The target here is a minimum direct gap of 0.538 eV for YAgTeS (Pmm2), accepted within 0.007 eV. Runs at different values of the biaxial strain in the (001) plane are calculated with WC in ABINIT until one meets it. The calculations start from structures that were relaxed earlier with r2SCAN. The set of settings for which runs can be carried out is fixed to -2, -1, 0 and +1 %.

A first run is made at 0 %. It gives 0.589 eV. This is above the target, and a single run does not show which way to move, so a second run is made at -2 %. It gives 0.491 eV.

A straight line through the last two runs reaches the target at about -1.0 %. The nearest available setting is -1 %, which gives 0.542 eV. The run at -1 % gives 0.542 eV, which meets the target of 0.538 eV. The search took three runs.